At what biaxial strain in the (001) plane does the density of LaYAl2O6 (P4/mmm) come to 5.686 g/cm³, within 0.020 g/cm³? To answer this, we ran calculations with PW91 in VASP at a sequence of settings. Only the settings -1.5, 0, +1.5 and +3 % were available for runs, and no values between them have been computed.

At 0 %, the first calculation returned 5.901 g/cm³.

The value obtained so far was too high, and since stretching a crystal usually lowers its density, the search moved to +3 %, which gave 5.673 g/cm³.

That is close enough to the target of 5.686 g/cm³, and no further runs were needed.